## Screening crystals that contain sulfur for a wanted density

This search goes through 10 crystals that contain sulfur to find one with a density of 2.7 g/cm³, within 0.1 g/cm³. The density is calculated for one candidate at a time, using LDA in CP2K. Here are the candidates with their known mean atomic mass:

```
candidate   structure  mean atomic mass (u)
SnS2            Fd-3m                  60.9
Sn4TeSe6S          Cm                  92.4
Ge2SeS3          P3m1                  53.4
MgZn4CdS6         R3m                  49.2
InTlS2           R-3m                  95.8
GaInS3            R32                  56.1
Cd5TeS4          R-3m                  81.8
Sb4Te2Se3S         Pm                 101.1
TiSiS4          P-4m2                  34.0
ZnIn3Se3S       Pm-3m                  84.9
```

The choice is guided by a trend seen in earlier results for crystals that contain sulfur: the ones with a higher mean atomic mass mostly have a higher density.

1. Our first calculation is for Sn4TeSe6S. The result is 6.1 g/cm³.
2. The result is above the target, so we move to a lower mean atomic mass and try TiSiS4, at 34.0 u. It gives 2.7 g/cm³.

So this crystal matches within the tolerance, and the search stops here.